Which of 13 crystals of three elements has an effective electron mass of 0.69 mₑ, to within 0.02 mₑ? To answer this, candidates are calculated one after another with GLLB-SC, using GPAW 26.7.0. The geometries were not relaxed in the present calculations. They had been relaxed earlier with HSE06.

The minimum direct gap of each candidate is known from earlier calculations and is listed below.

| candidate | structure | minimum direct gap (eV) |
|---|---|---|
| ZnSnO3 | R3c | 3.2 |
| BaTiO3 | Amm2 | 4.8 |
| SiGeO4 | I-4 | 8.6 |
| Si3GeC2 | Cmc2_1 | 2.3 |
| SrHfO3 | I4/mcm | 7.2 |
| Si3Ge3N8 | R3 | 5.1 |
| Ge2Bi2Te5 | Cm | 0.8 |
| KTaO3 | cubic perovskite | 5.0 |
| MgPbP2 | I-42d | 1.3 |
| CdSiP2 | I-42d | 2.4 |
| MgCdS2 | P3m1 | 3.6 |
| GaCuO2 | R-3m | 3.0 |
| GaCuS2 | I-42d | 2.2 |

Within crystals of three elements, earlier results suggest that the effective electron mass is mostly larger where the minimum direct gap is larger. The candidates are chosen with this in mind. The search started from ZnSnO3, for which the calculated effective electron mass is 0.24 mₑ. Since the value falls short of the target, the next candidate was chosen with a larger minimum direct gap. This is SrHfO3, at 7.2 eV, and the result was 0.69 mₑ. As this agrees with the target of 0.69 mₑ, the crystal in question is the one sought, found after two runs.